The aim is to establish, by HSE06+D3 calculations in VASP 6.6.1, the pressure at which the density of CS2 (rutile) equals 2.04 g/cm³ to within 0.04 g/cm³. Calculations can only be run at the following settings: 0, 2, 4 and 6 GPa.

The first run, at 0 GPa, gives 1.36 g/cm³. The result stands too low, and pressure raises the density. On that basis 2 GPa is chosen next and gives 1.80 g/cm³. The last two runs, joined by a straight line, point to about 3.1 GPa. The run at 4 GPa, the nearest available, gives 2.02 g/cm³. This is within tolerance of the target, so the search ends after three runs.